Which of 10 crystals that contain antimony reaches a band gap of 0.82 eV, within 0.04 eV? To answer this, I computed the band gap of one candidate at a time with RPBE in SIESTA. Before these calculations, I had relaxed all structures with PBEsol.

The table below gives the known mean atomic mass of every candidate.

| candidate | mean atomic mass (u) |
|---|---|
| CdSnSbI (Pmmn) | 119.9 |
| In2AuSb3 (Cc) | 132.0 |
| TaV2SbO10 (P4) | 40.3 |
| Al2SbAs (P-4m2) | 62.7 |
| KAg2SbTe4 (I-42m) | 110.9 |
| CdSnSbBr (Pmmn) | 108.2 |
| GaInSb2 (Pmmn) | 107.0 |
| In5SbP4 (I-4) | 82.0 |
| Ga2SbP3 (I-4m2) | 59.0 |
| Ba8Sb4H2O (I4/mmm) | 106.9 |

Within crystals that contain antimony, earlier calculations show that the band gap mostly moves against the mean atomic mass, such that a higher mean atomic mass means a smaller band gap. The search followed this trend. I began with CdSnSbBr and found a band gap of 0.00 eV. The result lies below the target, which calls for a lower mean atomic mass. I took Al2SbAs, at 62.7 u, and its calculation gave 0.84 eV. This agrees with 0.82 eV within the tolerance, so no further candidates needed to be examined.